Finding the biaxial strain in the (0001) plane that gives V2CO (R-3m) a target volume per atom

The question is which biaxial strain in the (0001) plane brings the volume per atom of V2CO (R-3m) to 8.68 Å³ within 0.02 Å³. I calculate this with PBEsol in VASP. The available settings are -4.5, -3, -1.5 and 0 %, and I have no runs between them.

The first run, at 0 %, gives 9.01 Å³. The last result was too high. Since stretching a crystal usually gives it more volume, the target lies toward -3 %, and that run gave 8.69 Å³. This is within the tolerance, so I stopped after two runs.